The question is which of 10 crystals of space group I-42d that contain nitrogen has a band gap of 3.747 eV, within 0.080 eV. To answer it, the band gap is calculated with LDA in GPAW 26.7.0, one candidate after the other. The structures used here come from an earlier relaxation with PBEsol.

For every candidate, the mean atomic mass is known in advance and given below.

```
candidate  mean atomic mass (u)
CaCN2                        20
InAlN2                       42
ZnCN2                        26
CuPN2                        31
LiPN2                        16
MgCN2                        16
ZnGeN2                       42
CaGeN2                       35
CdCN2                        38
MgGeN2                       31
```

Earlier results indicate that, for crystals of space group I-42d that contain nitrogen, the band gap is mostly smaller where the mean atomic mass is higher. The choice of candidates follows this pattern.

For InAlN2, the first candidate, the calculated band gap is 1.411 eV. The result lies below the target. The next candidate therefore has a lower mean atomic mass: LiPN2, at 16 u, which gives 3.766 eV. This is the crystal that was sought, and no further candidates need to be checked.